**Finding the biaxial strain in the (0001) plane that gives CuRhO2 (R-3m) a prescribed mean nearest-neighbour distance**

For CuRhO2 (R-3m), the mean nearest-neighbour distance depends on the biaxial strain in the (0001) plane. The aim is to find the setting that gives 1.9099 Å within a tolerance of 0.0005 Å, and SevenNet-0 calculations in SevenNet are used for this. Only a limited set of settings is available for the calculations, namely -1.5, 0, +1.5 and +3 %.

At 0 %, the calculation yields 1.9061 Å. The value falls short of the target, but one run does not show which way to go. A further run at +1.5 % is made, and 1.9033 Å is obtained. The linear estimate from the last two runs is about -2.0 %. Since -1.5 % is the nearest available setting, it is chosen, and it gives 1.9098 Å. Since this lies within the tolerance, no further run is needed.